The question considered is which pressure brings the band gap of TiPdGe (half-Heusler) to 0.74 eV, with a tolerance of 0.01 eV. It is answered by PBEsol calculations in Quantum ESPRESSO. The search is restricted to the computed settings, namely 0, 5, 10 and 20 GPa.

Starting at 0 GPa, the value obtained is 0.71 eV. A value that is too low at the outermost setting leaves only one direction open. This was the outcome of the first run, and the search continued with 10 GPa, which gave 0.77 eV.

From the last two points, a linear estimate puts the target at roughly 5.0 GPa. The nearest setting is 5 GPa, where the result is 0.74 eV. With this result the target of 0.74 eV is met within the tolerance, and the search ends.